To find which of 11 crystals of space group Pm that contain nitrogen has a Young's modulus of 178 GPa within 6 GPa, I calculated the candidates one by one with PBE in the unnamed code.

Each candidate's formation energy was already available from earlier calculations. I list them here.

| candidate | formation energy (eV/atom) |
|---|---|
| Si4GePbN8 | -0.40 |
| HfSi4GeN8 | -0.86 |
| Ta2NbCN2 | -0.87 |
| Si2Ge3SnN8 | -0.22 |
| Si5GeN8 | -0.87 |
| ScAlGa2N4 | -0.92 |
| Si3Ge2SnN8 | -0.39 |
| YAlGa2N4 | -0.81 |
| SiGe3Sn2N8 | 0.03 |
| V3Bi3N8 | 0.02 |
| HfGe5N8 | -0.19 |

Among crystals of space group Pm that contain nitrogen, a higher formation energy has mostly gone with a lower Young's modulus in earlier results, and I chose candidates accordingly.

Starting with Ta2NbCN2, I obtain 408 GPa. Because this is too high, I picked SiGe3Sn2N8 next, with a higher formation energy (0.03 eV/atom). The calculation yields 148 GPa. Drawing a straight line through the two most recent results gives a formation energy of roughly -0.07 eV/atom. I therefore calculated V3Bi3N8 (0.02 eV/atom), the nearest candidate left, and obtained 57 GPa. The result for V3Bi3N8 moved away from the target, contrary to the rule of thumb, so the formation energy is clearly not the only factor. I continued the search from here. To raise the result, I turned to Si3Ge2SnN8, which has a lower formation energy of -0.39 eV/atom. Its result is 205 GPa. The value is above the target. Moving to a higher formation energy, I calculated Si2Ge3SnN8, whose formation energy is -0.22 eV/atom, and found 177 GPa. The search therefore ends here, with this crystal as the one sought.